This search covers 12 point defects in crystals that contain zinc. The target is a maximum gap near the Fermi level of 2.031 eV, with a tolerance of 0.100 eV, and I calculate the candidates singly with HSE06 in the unnamed plane-wave code.

Here are the known values of the distance to the site's neighbours for the candidates, taken from earlier calculations.

```
candidate,crystal structure,defect,mean distance to neighbours (Å)
ZnAg2SnS4,I-42m,"Te-doped, cell of 32 atoms",2.7237
ZnSnAs2,I-42d,"Pb-doped, cell of 32 atoms",2.6907
ZnO,zinc blende,3.7% Pb,2.2780
ZnGeP2,I-42d,"Se-doped, cell of 32 atoms",2.5209
InGaZnO4,R3m,"As-doped, cell of 28 atoms",2.2549
ScZn3AlO6,R3m,"Ga-doped, cell of 44 atoms",1.8842
ZnAg2SiO4,Pc,"Cd-doped, cell of 32 atoms",2.1541
ZnWO4,P2/c,"Ag-doped, cell of 24 atoms",2.2391
ZnGa2O4,spinel,"Cd-doped, cell of 56 atoms",2.1120
ZnAlNO,Pca2_1,"As-doped, cell of 32 atoms",2.2939
Mg2Zn2HgSe5,I-4m2,"I-doped, cell of 50 atoms",2.9346
ZnS,P6_3mc,"W-doped, cell of 48 atoms",2.3503
```

To choose the next candidate, I relied on earlier results for point defects in crystals that contain zinc: in these, a larger distance to the site's neighbours mostly comes with a smaller maximum gap near the Fermi level.

1. I started with As-doped InGaZnO4. Its maximum gap near the Fermi level comes out as 2.307 eV.
2. Since the result is too high, I moved to W-doped ZnS, whose distance to the site's neighbours is larger at 2.3503 Å. The result is 1.982 eV.

This crystal meets the target of 2.031 eV, and I stopped the search here.